## Data on Ba2SiO4 (Pnma): pressure and the resulting density

Runs with PET-MAD-S 1.6 in UPET are used to find the pressure at which Ba2SiO4 (Pnma) has a density of 5.9 g/cm³, to within 0.1 g/cm³. Calculations are available only at the following settings: 0, 2, 4 and 8 GPa.

Starting at 0 GPa, the result is 5.4 g/cm³. It is known that pressure raises the density. With the current value too low, the next run therefore uses 2 GPa and returns 5.6 g/cm³. The last two runs, joined by a straight line, point to about 5.0 GPa. The nearest setting that can be used is 4 GPa, giving 5.7 g/cm³. A linear estimate from the last two runs puts the target at about 8.0 GPa. The closest setting available is 8 GPa, and it gives 5.9 g/cm³. This value is acceptable, being within the tolerance, and the search concludes with four runs in all.